A crystal with a band gap of 3.10 eV, within 0.10 eV, was sought among 11 crystals that contain aluminium. The band gap was calculated for one candidate after another with LDA in GPAW. Before these calculations, the structures were relaxed with PBEsol.

The following table lists the mean atomic mass of each candidate, as already known:

| candidate | structure | mean atomic mass (u) |
|---|---|---|
| ZrAl2PbO6 | Imm2 | 44.84 |
| ZrAlCu | Imma | 60.58 |
| AlCu2Pt | I-4m2 | 87.29 |
| Li4TaAlO6 | Amm2 | 27.64 |
| ZrAlAu | Imma | 105.06 |
| TiAl2 | Cmcm | 33.94 |
| MnAl2Ni3 | P4/mmm | 47.50 |
| AlGa5N6 | P3m1 | 38.30 |
| Al2InAs3 | Cmc2_1 | 65.59 |
| MgAlGaO4 | Imma | 26.43 |
| Sc3AlN4 | P-6m2 | 27.23 |

The candidates were chosen with the help of earlier results for crystals that contain aluminium, in which a higher mean atomic mass mostly goes together with a smaller band gap. The search was started with TiAl2, which gave 0.00 eV. Too low, so the search moved to a lower mean atomic mass, choosing MgAlGaO4 at 26.43 u. It gave 3.98 eV. A linear estimate from the last two results places the target at a mean atomic mass of about 28.09 u. The nearest remaining candidate is Li4TaAlO6, at 27.64 u, which gave 3.05 eV. The tolerance is met, so this is the crystal that was being looked for.